Crystals of space group Cmm2 screened for a given mean nearest-neighbour distance

Sought is a crystal among 10 crystals of space group Cmm2 whose mean nearest-neighbour distance is 2.2600 Å (within 0.0200 Å). Candidates are calculated one after the other with PET-MAD-S 1.6+D3(BJ), using UPET 0.3.1. Known values of mean atomic mass for all candidates are given in the following table.

| candidate | mean atomic mass (u) |
|---|---|
| Al2In2SbP3 | 62 |
| Y3Al5N8 | 32 |
| Sc5Al2InN8 | 32 |
| Cu2WSe2S2 | 76 |
| Sc5In3N8 | 43 |
| Ga2AsP | 61 |
| AlIn3Sb2P2 | 85 |
| Y3In5N8 | 60 |
| Zr2HfTiO8 | 45 |
| InB7N8 | 19 |

For crystals of space group Cmm2, earlier results indicate that the mean nearest-neighbour distance is mostly larger when the mean atomic mass is higher. This trend was applied when selecting candidates.

The search is started with Al2In2SbP3. Its mean nearest-neighbour distance is found to be 2.4633 Å. The value lies above the target, and a candidate with a lower mean atomic mass is taken: Zr2HfTiO8 (45 u), which gives 2.0174 Å. Following a straight line through the last two results, a mean atomic mass of about 54 u should fit. Y3In5N8, with 60 u, is the nearest remaining and gives 2.3226 Å. Search outcome: no match. According to the guiding rule and the values computed so far, the wanted crystal should have a mean atomic mass in the range 45 u to 60 u. No candidate left untested falls within this range. The closest value, 2.3226 Å, was given by Y3In5N8.